Using RPBE in SIESTA, I looked for the biaxial strain in the (0001) plane at which the minimum direct gap of LaLuAl2O6 (R32) equals 4.91 eV to within 0.01 eV. I used crystal structures that had already been relaxed with PBEsol. Only the following settings could be computed: -1.2, 0, +1.2 and +2.4 %.

I started at 0 % and got 5.08 eV.

Too high, but a single run does not show which way the value moves. A second run at -1.2 % gives 5.11 eV.

That made things worse, so the next run is at +1.2 %, on the opposite side. It gives 5.00 eV.

A straight line through the last two runs reaches the target at about +3.2 %. The nearest setting available is +2.4 %, and it gives 4.91 eV.

That is close enough to the target of 4.91 eV, so the search ends after four runs.

The table below lists every run I have just described, in the order in which I carried them out.

```
strain (%)	minimum direct gap (eV)
0	5.08
-1.2	5.11
1.2	5.00
2.4	4.91
```